Which of 8 crystals of space group R-3m that contain oxygen has a density of 4.0 g/cm³, within 0.1 g/cm³? Runs with rigid-ion Morse in LAMMPS 22 Jul 2025 test one candidate at a time. The candidates, with their known mean atomic mass:

```
candidate   mean atomic mass (u)
Mg4MnO5                       23
MgMnO2                        28
Mg3ZnSi2O8                    23
ZnNi3O4                       38
Ca3ZnO4                       31
SrCaO2                        40
MgNiO2                        29
CaZn3O4                       38
```

Earlier results for crystals of space group R-3m that contain oxygen show a trend. Those with a higher mean atomic mass mostly have a higher density. This guides the choice of candidates.

1. CaZn3O4 is calculated first. The density is 6.2 g/cm³.
2. Above the target. Next candidate: Mg4MnO5, with a lower mean atomic mass of 23 u. Result: 3.9 g/cm³.

It matches 4.0 g/cm³ within the tolerance. The search ends with this crystal.